We want the biaxial strain in the (0001) plane at which Ca5ZnO6 (P-6m2) has a band gap of 3.696 eV, give or take 0.010 eV. The runs below use HSE06@PBE in GPAW 26.7.0. The crystal structures were relaxed beforehand with r2SCAN, not with the method used for these values. For this one, runs can be done at -1.5, 0, +1.5 and +3 % and nowhere in between.

I started at 0 %, which gives 3.780 eV. Too high, but a single run doesn't show the trend. A second run at +1.5 % gives 3.701 eV. That meets the target within the tolerance, and the search ends here.